Which strain along [100] under uniaxial stress gives the target volume per atom in Ga2InN3 (Cmc2_1)

Aim: find the strain along [100] under uniaxial stress at which Ga2InN3 (Cmc2_1) has a volume per atom of 12.55 Å³, within 0.01 Å³. Method: PBEsol, run in VASP. The available settings are -1.5, -1, -0.5 and 0 %, and no others.

Starting at 0 %, the value comes out at 12.61 Å³. The value so far is too high. Since stretching a crystal usually gives it more volume, the next setting is -1 %, on the side this points to. It gives 12.55 Å³. This is close enough, and the search ends.